Searching crystals that contain boron for a wanted mean nearest-neighbour distance

The task is to find, among 9 crystals that contain boron, a crystal whose mean nearest-neighbour distance is 2.2750 Å to within 0.0300 Å. The mean nearest-neighbour distance is computed with LDA in GPAW 26.7.0, one crystal after another. For each candidate we already have the mean atomic mass, which is shown here.

```
candidate  structure  mean atomic mass (u)
B4P3N           Imm2                    19
AlB3As2N2       Pmm2                    30
AlBSbAs         P3m1                    59
CuBC4N4        P-43m                    18
GaB3As4        P-43m                    50
BAs         P6_3/mmc                    43
YCo2B2        I4/mmm                    46
CeBC            I4mm                    54
LaRh3B         Pm-3m                    92
```

Earlier results for crystals that contain boron show that those with a higher mean atomic mass mostly have a larger mean nearest-neighbour distance. We use this to decide which candidate to try next.

We start with BAs and obtain 1.9308 Å. As the value falls short of the target, the next candidate is chosen with a higher mean atomic mass. This is AlBSbAs (59 u), which yields 2.2903 Å. This crystal matches the target of 2.2750 Å, and the search ends after two runs.